Matching a wanted Young's modulus within crystals of space group R32

Out of 10 crystals of space group R32, we want the one with a Young's modulus of 147.1 GPa, within 7.0 GPa. Candidates are calculated in turn with SevenNet-0, using SevenNet.

Here is the formation energy of each candidate, as found in earlier calculations.

| candidate | formation energy (eV/atom) |
|---|---|
| ScAl3O6 | -3.108 |
| ZnSiO3 | -2.047 |
| Zr3Mn3Bi2 | 0.071 |
| MgGeO3 | -2.102 |
| ScIn3O6 | -2.076 |
| MgTiO3 | -2.955 |
| CdSnS3 | -0.385 |
| Ba3Cd3SiGe2 | -0.478 |
| YTlO3 | -2.111 |
| Cr3Pt2W3 | -0.111 |

In earlier results for crystals of space group R32, the Young's modulus was mostly lower where the formation energy was higher. This tells us which candidate to try next. First up is CdSnS3, which gives 39.6 GPa. Too low. We move to a lower formation energy and take ScIn3O6, with -2.076 eV/atom, which gives 151.5 GPa. That is close enough to 147.1 GPa. This crystal is the answer, and the search took two runs.